For Sr2ZrTiO6 (I4/m), the biaxial strain in the (110) plane is varied until the density reaches 5.380 g/cm³ within 0.020 g/cm³. All runs use PBE in Quantum ESPRESSO 7.5. Calculations can be performed at -3, -1.5, 0, +1.5 and +3 % only.

The search starts at 0 %, where the result is 5.175 g/cm³. The result is too low, and because stretching a crystal usually lowers its density, the search moves to -3 %. This run gives 5.388 g/cm³. That lies within the tolerance, which ends the search.